Dependence of the density of TaNbN2 (P-6m2) on strain along [11-20] under uniaxial stress

Calculations with PET-OMat-S, performed in UPET 0.3.1, were used to establish at which strain along [11-20] under uniaxial stress the density of TaNbN2 (P-6m2) came to 11.172 g/cm³ within a tolerance of 0.010 g/cm³. No settings other than 0, +1.5, +3 and +4.5 % could be used for the runs.

At 0 %, the initial calculation yielded 11.364 g/cm³. The current value was too high, and because stretching a crystal usually lowers its density, the search turned to the side this implied. At +1.5 % the result was 11.267 g/cm³. A straight line through the last two results reached the target at about +3.0 %. The nearest available setting was +3 %, which gave 11.166 g/cm³. This value satisfied the tolerance set for the target, and the search finished after three runs in total.